### Finding the pressure that gives SnTe (rock salt) a chosen lattice parameter a

Our task is to find the pressure for which the lattice parameter a of SnTe (rock salt) comes to 6.2379 Å, allowing a deviation of 0.0100 Å. The calculations are done with r2SCAN+SOC in VASP. Keep in mind that the search is limited to the settings 0, 1.5, 3 and 6 GPa, because runs can only be carried out at these.

We begin at 0 GPa and obtain 6.3711 Å. The result so far is too high. Since pressure usually shortens the lattice parameters, the next setting should lie on the side that corrects this, so we ran 3 GPa, which gave 6.2435 Å. The value is within the tolerance, which completes the search after two runs.